## Crystals that contain lanthanum with a prescribed shear modulus

Task: find, among 13 crystals that contain lanthanum, a crystal whose shear modulus is 22.3 GPa (tolerance 4.0 GPa). Method: PET-OMAD-S, program: UPET 0.3.1, one candidate per run.

Earlier calculations give the mean nearest-neighbour distance for each candidate, as listed below.

```
candidate     structure  mean nearest-neighbour distance (Å)
La4Te3S           Pm-3m                                3.125
LaSn2Pb          P4/mmm                                3.381
CsLaAsCl            R3m                                3.109
La3Y         Cu3Au type                                3.609
LaMg2Ag         Heusler                                3.131
CsLaS2             R-3m                                3.049
LaAg2       cubic Laves                                3.031
La4P3S            Pm-3m                                2.977
NaLiLa2Se4       P4/mmm                                2.932
LaSc6AlN8          C2/m                                2.142
LaSc3N4            Cmmm                                2.289
La4P3N            Pm-3m                                2.925
La2AgPtGe2        P-6m2                                2.777
```

Among crystals that contain lanthanum, a larger mean nearest-neighbour distance has mostly gone with a lower shear modulus in earlier results. The search uses this as a guide.

We start with CsLaAsCl. The result is 13.3 GPa. The last result is too low, so the next candidate has a smaller mean nearest-neighbour distance: LaAg2, with 3.031 Å. It gives 14.4 GPa. Too low, so a smaller mean nearest-neighbour distance is chosen: NaLiLa2Se4, at 2.932 Å. Result: 19.3 GPa. The tolerance is met, and the search ends with this crystal.